The share of Al replaced by Sc at which GaAl3N4 (Pm) reaches a chosen lattice parameter c

Using PET-OMat-S in UPET, we calculate the lattice parameter c of GaAl3N4 (Pm) at several values of the share of Al replaced by Sc until it reaches 5.44 Å, within 0.05 Å. Here the available settings are 0, 33.3, 66.7 and 100 %, and results exist for no others.

At 100 %, the first run gives a value of 6.37 Å. We started at one end of the available settings, and the value there is too high. Only the settings on the opposite side can help, so the next run uses 33.3 % and yields 5.70 Å. The linear estimate from the last two runs is about 7 %, so the next run is at the nearest available setting, 0 %. It gives 5.46 Å. Since this lies within the tolerance of the target value, we stop here, having made three runs in total.